**Biaxial strain in the (001) plane needed for a chosen density in ScAl3 (Cu3Au type)**

Goal: find the biaxial strain in the (001) plane that gives ScAl3 (Cu3Au type) a density of 3.061 g/cm³, to within 0.007 g/cm³. Each run is a PBE calculation in SIESTA. The available settings are -1.5, -0.75, 0, +0.75 and +1.5 %. No other settings can be run.

Starting at 0 % yields 3.010 g/cm³. So far the result is too low. We know that stretching a crystal usually lowers its density. This points to −1.5 %, which gives 3.082 g/cm³. From the last two runs, a straight line hits the target at roughly −1.06 %. At −0.75 %, the closest setting, the result is 3.045 g/cm³. Neighbouring settings −1.5 % and −0.75 % bracket the target of 3.061 g/cm³. Neither result is close enough. The nearer one is −0.75 %, with 3.045 g/cm³. A straight line between them meets the target at about −1.07 %.

Below is the full list of runs, in the order they were made.

\begin{tabular}{lr}
\hline
strain (\%) & density (g/cm³) \\
\hline
0 & 3.010 \\
-1.5 & 3.082 \\
-0.75 & 3.045 \\
\hline
\end{tabular}